Calculations with LDA in SIESTA were made to find at which strain along [100] under uniaxial stress the minimum direct gap of AlAuSe2 (Pmn2_1) would come to 0.28 eV, with a tolerance of 0.01 eV. The atomic positions and cells had been relaxed with PBE+D3(BJ) before the present calculations were made. Only the settings -2.4, -1.2, 0, +1.2 and +2.4 % were open to calculation.

Starting at 0 %, the calculation gave 0.35 eV. The value was too high. Since one run alone did not indicate the direction, a second one followed at -1.2 %, giving 0.28 eV. With this value inside the tolerance, the search was complete after two runs.